## Locating the biaxial strain in the (0001) plane at which Si4C (R3m) reached the desired volume per atom

Calculations with PET-OMAD-S in UPET 0.3.1 were made to find at which biaxial strain in the (0001) plane the volume per atom of Si4C (R3m) would come to 15.59 Å³, with a tolerance of 0.02 Å³. No settings other than -0.5, 0, +0.5 and +1 % could be used for the runs.

The search began at 0 %, where the value came out at 15.71 Å³.

The value obtained so far was too high. Since stretching a crystal usually gives it more volume, the next run used -0.5 %, which gave 15.60 Å³.

It fell within the tolerance, so the search stopped at this point.